**A target density among crystals of three elements**

Using PET-MAD-S 1.6 in UPET, we calculate the density of 9 crystals of three elements one at a time until one comes to 3.7 g/cm³, within 0.2 g/cm³.

For each candidate the mean atomic mass is known in advance, as shown in the following table.

| candidate | structure | mean atomic mass (u) |
|---|---|---|
| SrMgBr4 | P4/mmm | 71.9 |
| SnPb3F12 | P4/mmm | 60.5 |
| Zr2RuSi | P6_3/mmc | 77.9 |
| ZrHf3O8 | Pmm2 | 62.9 |
| CdHgS2 | Pna2_1 | 94.3 |
| KTlCl2 | P-3m1 | 78.6 |
| Ta3NbC4 | Cmmm | 85.5 |
| Na3VO4 | I-42m | 23.0 |
| Cr2MoO9 | Cmmm | 28.7 |

We choose with a rule drawn from earlier results for crystals of three elements: a higher mean atomic mass mostly means a higher density.

Our first choice is SnPb3F12. Its density is 4.5 g/cm³. The value exceeds the target, so we turn to a crystal with a lower mean atomic mass. For Cr2MoO9, at 28.7 u, the result is 3.6 g/cm³. The search is therefore over: this crystal meets the requirement.